## Matching a desired density within a set of crystals of two elements

Which of 13 crystals of two elements reaches a density of 9.500 g/cm³, within 0.300 g/cm³? To answer this, I computed the density of one candidate at a time with PBE+SOC in the unnamed code.

The table below gives the known mean atomic mass of every candidate.

| candidate | structure | mean atomic mass (u) |
|---|---|---|
| TlCl | CsCl type | 120 |
| HgTe | I-4m2 | 164 |
| AgCl | rock salt | 72 |
| CdF2 | fluorite | 50 |
| NbC | rock salt | 52 |
| GdO | zinc blende | 87 |
| TiS2 | Cm | 37 |
| WMo3 | Fm-3m | 118 |
| NaI | zinc blende | 75 |
| KI | rock salt | 83 |
| CaIn | CsCl type | 77 |
| HgTe | zinc blende | 164 |
| GaP | rock salt | 50 |

Among crystals of two elements, a higher mean atomic mass has in earlier calculations mostly gone together with a higher density, and I relied on this to choose the next candidate. The first candidate was CaIn, for which I obtained a density of 4.374 g/cm³. The value falls short of the target. I therefore chose a candidate with a higher mean atomic mass, namely HgTe (I-4m2) (164 u), and obtained 9.471 g/cm³. This crystal is therefore the one I was looking for.